### Dependence of the volume per atom of Ti2Sn (P6_3/mmc) on the pressure and search for a target value

Runs at different values of the pressure were performed with PBEsol in GPAW in order to bring the volume per atom of Ti2Sn (P6_3/mmc) to 16.76 Å³, within 0.06 Å³. Only the settings 0, 2.5, 5, 7.5 and 10 GPa could be sampled in the runs.

The initial run is performed at 2.5 GPa and gives 17.32 Å³. The last value was found to be too high. This points to the side of 7.5 GPa, because pressure lowers the volume per atom, and a value of 16.74 Å³ was obtained with that setting. The result therefore agrees with the target of 16.76 Å³ within the tolerance, so no further runs were made. In total, two runs were required. The setting that would give exactly 16.76 Å³ is estimated by interpolation to be about 7.33 GPa.